# Which share of Se replaced by S gives GaIn3Se4 (Pm) the maximum zone-centre vibration frequency we want

At what share of Se replaced by S does the maximum zone-centre vibration frequency of GaIn3Se4 (Pm) come to 312.9 cm⁻¹, to within 4.0 cm⁻¹? I looked for it with PBE+D3(BJ), run in the unnamed code. The settings available to me are 0, 25, 50, 75 and 100 %, and nothing in between.

The first run, at 100 %, gives 325.3 cm⁻¹. My first run sat at the very end of the available settings. Its value came out too high. So the search can only move in one direction. I ran 50 % next. The result is 299.0 cm⁻¹. A linear estimate through the last two runs points to about 76 %. 75 % is the nearest setting available, and it gives 312.3 cm⁻¹. That is close enough to the target of 312.9 cm⁻¹, and I stopped there.